### A computational search of crystals that contain chlorine for a specified mean nearest-neighbour distance

We search 12 crystals that contain chlorine for one with a mean nearest-neighbour distance of 2.6518 Å to within 0.0200 Å, computing each candidate in turn with PBEsol in VASP. The following table gives the known mean atomic mass of every candidate.

| candidate | mean atomic mass (u) |
|---|---|
| Li4PCl (R-3m) | 15.70 |
| Cs2AgPCl6 (Fm-3m) | 61.74 |
| Au2BrCl (Amm2) | 127.32 |
| LiGaNiCl6 (P-31c) | 38.67 |
| Au4BrCl3 (P4/mmm) | 121.77 |
| Cs2FeAgCl6 (P4/mmm) | 64.22 |
| Cs2SnBr4Cl2 (I4/mmm) | 86.12 |
| Na3LiCl4 (Pm-3m) | 27.21 |
| NaScNCl (R3m) | 29.35 |
| K2Na2HCl3 (I4/mmm) | 28.94 |
| SrBrCl (Cmmm) | 67.66 |
| Na6HS2Cl (C2) | 23.85 |

Prior data on crystals that contain chlorine link a higher mean atomic mass with a larger mean nearest-neighbour distance in most cases. This relation directs the search.

We start with SrBrCl, which gives 2.9179 Å. The value is too high. Next comes Li4PCl, with a lower mean atomic mass of 15.70 u, giving 2.4336 Å. The last two results, joined by a straight line, point to a mean atomic mass of roughly 39.11 u. LiGaNiCl6, with 38.67 u, is nearest among those left and returns 2.3913 Å. Contrary to the expected trend, LiGaNiCl6 moves the result away from the target. The mean atomic mass is clearly not the whole story. To raise the result, the search moves to a higher mean atomic mass with Cs2FeAgCl6 (64.22 u), which gives 2.6445 Å. This is the crystal sought, and the search ends after four runs.